The question for SrZrAl2O6 (Imm2) is at which biaxial strain in the (001) plane its mean nearest-neighbour distance reaches 1.9680 Å, within 0.0007 Å. I am answering it with PBE calculations in VASP. My runs are restricted to -0.8, 0, +0.8 and +1.6 %.

I started at 0 %, which gives 1.9740 Å. The value so far was too high. Since stretching a crystal usually moves its atoms apart, I moved to -0.8 %, on the side this points to, and obtained 1.9677 Å.

This is within the tolerance, so I stopped the search after two runs. An interpolation between the runs places the setting for exactly 1.9680 Å near -0.762 %.